## Which strain along [001] under uniaxial stress gives WB (Cmcm) the transverse strain we want

Goal: find the strain along [001] under uniaxial stress at which the transverse strain of WB (Cmcm) is -0.50 %, give or take 0.05 %. The calculations are done with MACE-MPA-0 in MACE. Only a fixed set of settings is available for runs, namely -1.5, -0.75, +0.75 and +1.5 %.

We start at -0.75 % and get 0.24 %. So far the result is too high. The physics helps here: a crystal that is stretched in one direction usually shrinks across it. Following that, we go to +0.75 %, which gives -0.24 %.

Drawing a straight line through the last two results puts the target near +1.56 %. We run the closest setting, +1.5 %, and get -0.47 %. This is close enough to -0.50 %: +1.5 % gives -0.47 %. That makes three runs altogether.